**Tuning the density of W4Se3S5 (Cm) by strain along [001] under uniaxial stress**

Target: density of W4Se3S5 (Cm) equal to 8.247 g/cm³, tolerance 0.005 g/cm³. Variable: strain along [001] under uniaxial stress. Method: PET-MAD-S 1.6+D3(BJ). Program: UPET 0.3.1. Runs are available only at the following settings: -1, -0.5, 0, +0.5 and +1 %.

Run 1, at 0 %: 8.271 g/cm³. The current result is too high. It is known that stretching a crystal usually lowers its density. Accordingly, +1 % is chosen next. Result: 8.220 g/cm³. The last two results, joined by a straight line, put the target near +0.47 %. The run is made at +0.5 %, the closest available setting, and gives 8.247 g/cm³. The tolerance is met. No further runs are made.

Runs, in chronological order:

```
strain (%),density (g/cm³)
0,8.271
1,8.220
0.5,8.247
```